Among 8 crystals that contain lutetium, we look for one with a formation energy of −3.2269 eV/atom within 0.1000 eV/atom, calculating candidates one at a time with PBE in CP2K. Previously calculated mean nearest-neighbour distances of the candidates are given in the table below.

```json
[
  {"candidate": "Lu3AlO6", "structure": "Cm", "mean nearest-neighbour distance (Å)": 2.0102},
  {"candidate": "Lu2Pb2O7", "structure": "C2/m", "mean nearest-neighbour distance (Å)": 2.0964},
  {"candidate": "Lu2CoIrC2", "structure": "Pmmm", "mean nearest-neighbour distance (Å)": 2.0548},
  {"candidate": "LuNi2Ge2", "structure": "I4/mmm", "mean nearest-neighbour distance (Å)": 2.5069},
  {"candidate": "LuMg6Hf", "structure": "P-6m2", "mean nearest-neighbour distance (Å)": 3.1715},
  {"candidate": "La2LuAlO6", "structure": "Cm", "mean nearest-neighbour distance (Å)": 2.0880},
  {"candidate": "Lu3Ru2", "structure": "P6_3/m", "mean nearest-neighbour distance (Å)": 2.7767},
  {"candidate": "La2LuYO6", "structure": "Cm", "mean nearest-neighbour distance (Å)": 2.3043}
]
```

For crystals that contain lutetium, earlier results indicate that the formation energy is mostly higher where the mean nearest-neighbour distance is larger. This guides the choice.

The first candidate, LuMg6Hf, gives 0.0779 eV/atom. Being too high, the result calls for a smaller mean nearest-neighbour distance. Lu2Pb2O7, with 2.0964 Å, gives −1.9031 eV/atom. The value exceeds the target, so Lu3AlO6, with a smaller mean nearest-neighbour distance of 2.0102 Å, comes next and gives −3.2331 eV/atom. This result is within tolerance of the target, so this is the crystal sought.